# Setting share of Si replaced by Ge to reach a chosen maximum zone-centre vibration frequency in ZrSi2 (Cmcm)

This brief records a search for the share of Si replaced by Ge that brings the maximum zone-centre vibration frequency of ZrSi2 (Cmcm) to 322 cm⁻¹, to within 20 cm⁻¹, using PBEsol as implemented in the unnamed plane-wave code. The runs were restricted to 0, 12.5, 62.5, 87.5 and 100 %, and no other settings can be evaluated.

The first run, at 87.5 %, gives 281 cm⁻¹. The value falls short of the target, and one run alone does not indicate the direction of change. A second run at 100 % yields 258 cm⁻¹. A linear estimate from the last two results places the target near 65 %. At 62.5 %, the closest setting available, the value is 367 cm⁻¹. Between 62.5 % and 87.5 %, two neighbouring settings, the result passes through the target of 322 cm⁻¹. Neither setting, however, gives a value within the tolerance, so the search finds no match. The nearest value is 281 cm⁻¹, obtained with 87.5 %. Interpolating linearly gives an estimate of about 76 % for the target.